Using LDA in CP2K, we calculate the mean nearest-neighbour distance of one candidate after another from 9 crystals of space group Imm2 until one comes within 0.020 Å of 2.494 Å. The mean atomic mass is already known for every candidate and is listed in the table below.

| candidate | mean atomic mass (u) |
|---|---|
| Ge2C | 52.42 |
| Mo2Se3S | 76.81 |
| Al2In3P5 | 55.33 |
| Si3Ge2Sn | 58.04 |
| Sc2Al2GaSb5 | 82.24 |
| AlGa2SbAs2 | 73.01 |
| Cd5TeSeS3 | 86.48 |
| AlGaInP3 | 50.74 |
| ScAlGaN3 | 30.61 |

Among crystals of space group Imm2, a higher mean atomic mass has mostly gone together with a larger mean nearest-neighbour distance in earlier results, and this is used to choose among the candidates.

First, AlGaInP3 is calculated, giving 2.380 Å. That is too low, so the next candidate is a crystal with a higher mean atomic mass: Si3Ge2Sn, whose mean atomic mass is 58.04 u. It gives 2.406 Å. The last two results, taken on a straight line, point to a mean atomic mass of about 82.75 u. We therefore take Sc2Al2GaSb5, whose mean atomic mass of 82.24 u is nearest, and obtain 2.667 Å. That is too high, so the next candidate is a crystal with a lower mean atomic mass: AlGa2SbAs2, whose mean atomic mass is 73.01 u. It gives 2.481 Å. Since this agrees with 2.494 Å, the crystal sought has been found, after four runs.